Below, the pressure is varied for MnGa4FeO8 (F-43m) until its volume per atom lies within 0.02 Å³ of 10.48 Å³. The calculations were done in VASP with PBEsol. Results can be looked up for the settings 0, 3, 6 and 9 GPa, but not for any intermediate setting.

Starting at 0 GPa, we obtain 10.64 Å³. We know that pressure lowers the volume per atom. With the value too high, the next run uses 6 GPa and gives 10.32 Å³. From a linear estimate based on the last two runs, the target should lie at about 3.0 GPa. Running at 3 GPa, the closest available setting, gives 10.47 Å³. This meets the target within the tolerance. In total the search took three runs.